We wish to identify which of 10 crystals of space group R-3 that contain oxygen comes within 0.0500 eV/atom of a formation energy of -2.1299 eV/atom. Each candidate is calculated separately in Quantum ESPRESSO 7.5 with LDA.

Earlier calculations have already given the mean nearest-neighbour distance of every candidate. These values are collected in the following table.

```
candidate  mean nearest-neighbour distance (Å)
La2MgGeO6                                 2.00
La2AlGaO6                                 2.00
MnAuC2O6                                  1.47
La2MgHfO6                                 2.10
Al2O3                                     1.84
Li2MoSnO6                                 1.92
CaMg3O8                                   1.68
Li2HfMoO6                                 1.92
ZrCdO3                                    2.07
AlGaO3                                    1.87
```

To choose among the candidates, we can draw on earlier results for crystals of space group R-3 that contain oxygen. In these, crystals with a larger mean nearest-neighbour distance mostly have a lower formation energy.

For the first run we choose La2MgHfO6, and obtain -3.7128 eV/atom.

Since the value is too low, the next candidate should have a smaller mean nearest-neighbour distance. We take CaMg3O8 (1.68 Å) and find -2.1153 eV/atom.

The result for CaMg3O8, -2.1153 eV/atom, is close enough to the target of -2.1299 eV/atom. In total, two runs were needed.